### Films with (100) faces that contain calcium screened by surface energy

Task: among 10 films with (100) faces that contain calcium, find one whose surface energy is 0.336 J/m², within 0.040 J/m². The surface energy comes from PET-OMat-S calculations in UPET 0.3.1, done one at a time.

Earlier calculations give the mean nearest-neighbour distance for each candidate, as listed below.

| candidate | crystal structure | film | mean nearest-neighbour distance (Å) |
|---|---|---|---|
| CaSi(100) | Cmcm | 11.2 Å | 2.74 |
| CaGa3Si(100) | I4mm | 4.5 Å | 2.70 |
| CaIn(100) | I4/mmm | 10.9 Å | 3.22 |
| CaMnFeP2(100) | I-4m2 | 3.8 Å | 2.36 |
| CaMnBi2(100) | P4/nmm | 6.8 Å | 2.97 |
| CaCo2Si2(100) | I4/mmm | 7.7 Å | 2.39 |
| CaNi2Ge2(100) | I4/mmm | 8.1 Å | 2.46 |
| CaFe2As2(100) | I4/mmm | 7.9 Å | 2.45 |
| Ba2Ca5(100) | C2/m | 13.1 Å | 3.89 |
| Ca2Bi(100) | I4/mmm | 12.1 Å | 3.27 |

Previous results for films with (100) faces that contain calcium suggest a link: a larger mean nearest-neighbour distance mostly comes with a lower surface energy. The choice of candidates follows this.

The first calculation, for CaMnBi2(100), gives 0.519 J/m². That is too high, so the next candidate has a larger mean nearest-neighbour distance: CaIn(100), with 3.22 Å. It gives 0.796 J/m². The value for CaIn(100) moved the wrong way. The rule of thumb based on the mean nearest-neighbour distance is only a guide, and the search continues. Since the value is too high, Ba2Ca5(100) is chosen next for its larger mean nearest-neighbour distance, 3.89 Å. It gives 0.331 J/m². This is the crystal the search was aiming for.